We calculate the band gap of HfSi2SnO8 (I-4m2) with PBEsol in VASP at several values of the biaxial strain in the (001) plane until it equals 2.934 eV within 0.009 eV. Only the settings -1.5, -1, -0.5 and 0 % are available for runs.

Start at −1.5 %, which gives 3.060 eV. With the extreme setting the value is too high, which leaves settings on one side only. −0.5 % comes next and gives 2.932 eV. The target of 2.934 eV is met within the tolerance, and the search stops here.